This section finds the biaxial strain in the (111) plane that gives AlPt3 (Cu3Au type) an in-plane stress of -8.132 GPa, within 0.800 GPa. All runs used MEAM as implemented in LAMMPS. Only -2, -1, +1 and +2 % are available as settings for the runs.

At +1 %, the result is 3.530 GPa.

The current result is too high. Because more stretching needs more tensile stress, the search moved to -2 %, which gave -8.669 GPa.

This is within the tolerance, and the search ends.

An interpolation between the runs places exactly -8.132 GPa at about -1.87 %.